Using PBEsol in the unnamed plane-wave code, the volume per atom of Al2GaAs2P (Cm) is calculated at several values of the share of As replaced by Sb until it comes to 22.79 Å³, within 0.20 Å³. The available settings are 0, 25, 50, 75 and 100 %. Runs at other values are not possible.

Run 1 is at 0 %. It gives 21.94 Å³. Next run: 50 %, which gives 23.75 Å³. It was chosen because the first run used a setting at one end of the range and gave too low a value, so all remaining candidates lie on one side.

A straight line through the last two runs reaches the target at about 23 %. The nearest available setting is 25 %, which gives 22.84 Å³. That is close enough to the target 22.79 Å³, and the search ends after three runs.